Selection among point defects in crystals that contain sulfur by change in volume per atom

Among 11 point defects in crystals that contain sulfur, which one has a change in volume per atom of 1.87 %, to within 0.20 %? Candidates are calculated one after the other with PET-OMat-S in UPET 0.3.1. Values of the distance to the site's neighbours from earlier calculations are available for each candidate and are shown in the table below.

```
candidate   crystal structure                      defect  mean distance to neighbours (Å)
CuInS2                  I-42d  Ni-doped, cell of 40 atoms                           2.2605
Mg2Cd3Se4S               Imm2  Cl-doped, cell of 30 atoms                           2.8324
MgS                  wurtzite                    2.78% As                           2.5079
MnZnS2                   P3m1  Fe-doped, cell of 36 atoms                           2.3428
Mg4CdS5                   R3m                       20% I                           3.0441
FeCu2SnS4                Fmm2  Ag-doped, cell of 32 atoms                           2.5038
TlS                    I4/mcm  Cd-doped, cell of 32 atoms                           2.6034
Cd3TeSeS                 P3m1  Zn-doped, cell of 36 atoms                           2.5350
Re3MoTe4S4                R3m  Br-doped, cell of 24 atoms                           2.5541
Cs2TiPS                  Pmmm  Ge-doped, cell of 25 atoms                           2.6761
Na3LiS4                  P3m1                     12.5% N                           1.6803
```

Earlier results for point defects in crystals that contain sulfur show that those with a larger distance to the site's neighbours mostly have a larger change in volume per atom. This relation is used to guide the choice of candidates. Starting with Br-doped Re3MoTe4S4, the result obtained is 0.32 %. As the result is too low, a candidate with a larger distance to the site's neighbours is taken next. For Ge-doped Cs2TiPS (2.6761 Å), the calculation gives 1.75 %. With this result the search is complete after two runs. The crystal matches 1.87 % within the tolerance.